## Selecting from crystals that contain bismuth by mean nearest-neighbour distance

Among 10 crystals that contain bismuth, one with a mean nearest-neighbour distance within 0.0400 Å of 2.7153 Å is sought. Calculations with SCAN+rVV10 in VASP are run for one candidate at a time.

The mean atomic mass is already known for every candidate and is listed below.

```
candidate	structure	mean atomic mass (u)
Bi2Te2O	C2/m	137.8
TaPb2BiO6	Pmm2	90.0
BaBiO3	R-3	78.9
GaBiSO6	P312	45.2
GaBiTeO6	P312	55.8
InBiS3	R3m	84.0
GaWBiO6	P312	62.1
BiVO4	I4_1/amd	54.0
InBiSe3	R3m	112.1
InBiTe3	Cm	141.3
```

Among crystals that contain bismuth, a higher mean atomic mass has mostly gone with a larger mean nearest-neighbour distance in earlier results, and the search uses this as a guide.

First in line is GaBiSO6, with a mean nearest-neighbour distance of 1.7863 Å.

With the result too low, InBiSe3 follows, having a higher mean atomic mass of 112.1 u. It gives 2.7875 Å.

That is too high, so a crystal with a lower mean atomic mass comes next: TaPb2BiO6, with 90.0 u. It gives 2.0797 Å.

No crystal was found. The search rule, together with the values computed so far, places the wanted mean atomic mass between 90.0 u and 112.1 u. None of the candidates not yet computed lies in this window. For reference, the nearest result was that of InBiSe3: 2.7875 Å.